Adjusting pressure to reach a chosen minimum direct gap in SnC (P6_3mc)

The question was at which pressure the minimum direct gap of SnC (P6_3mc) came to 2.3 eV, within 0.1 eV. This was answered by PBE+D3(BJ) calculations in CP2K. Structures used here came from an earlier relaxation with PBEsol. The runs were limited to 0, 3, 6 and 12 GPa. No other settings were possible.

The series began at 0 GPa, with a result of 1.8 eV.
The first run had used a setting at one end of the range, and its result was too low. Only settings on one side were left, so 6 GPa came next. It gave 2.1 eV.
A linear estimate placed the target at about 10.0 GPa. The run was made at 12 GPa instead, as the nearest possible setting, and gave 2.4 eV.
This result was close enough to the target of 2.3 eV, within the tolerance, and the search was finished.